This report tracks a search among 8 crystals that contain copper for a minimum direct gap of 4.19 eV within 0.05 eV, using r2SCAN0 in VASP 6.6.1, one candidate per run. The crystal structures were relaxed beforehand with PBEsol. The mean atomic mass of each candidate is already known:

| candidate | structure | mean atomic mass (u) |
|---|---|---|
| ScAlCu2O4 | C2/m | 32.88 |
| GaCuO2 | P6_3/mmc | 41.32 |
| CuCl | wurtzite | 49.50 |
| ScInCu2O4 | P-3m1 | 43.86 |
| CuI | wurtzite | 95.22 |
| ScGaCu2O4 | P-3m1 | 38.22 |
| KCuO2 | Cmcm | 33.66 |
| TaCu3As2I2 | Cmm2 | 96.90 |

Earlier results show that for crystals that contain copper the mean atomic mass and the minimum direct gap mostly move in opposite directions: a higher mean atomic mass, a smaller minimum direct gap. The choice follows this rule. Starting with ScAlCu2O4, we obtain a minimum direct gap of 4.51 eV. Since the value is too high, we pick ScInCu2O4, whose mean atomic mass is higher at 43.86 u. The result is 4.17 eV. With the target, 4.19 eV, met, this is the crystal sought. The search ends after two runs.